### Matching a desired minimum optical phonon frequency within a set of crystals of space group I-4m2

In this example we ask which of 8 crystals of space group I-4m2 has a minimum optical phonon frequency of 43 cm⁻¹, within 3 cm⁻¹. The minimum optical phonon frequency is calculated for one candidate at a time, using LDA in VASP. The table below lists the bulk modulus of each candidate, as known from earlier calculations.

| candidate | bulk modulus (GPa) |
|---|---|
| Al5SbAs2P2 | 76 |
| Ga2InSb3 | 52 |
| Zn5TeS4 | 78 |
| YTaSi2O8 | 232 |
| YTaO4 | 181 |
| GaIn2Sb3 | 49 |
| Mg2CdHg2S5 | 64 |
| TiWO4 | 209 |

To choose among the candidates, we can draw on earlier results for crystals of space group I-4m2. In these, crystals with a higher bulk modulus mostly have a higher minimum optical phonon frequency.

1. We begin with GaIn2Sb3. Its minimum optical phonon frequency comes out as 39 cm⁻¹.
2. We are below the target, so we look for a higher bulk modulus. The choice falls on Ga2InSb3, with 52 GPa, which gives 42 cm⁻¹.

This crystal therefore meets the target of 43 cm⁻¹, and the search is complete. It took two runs.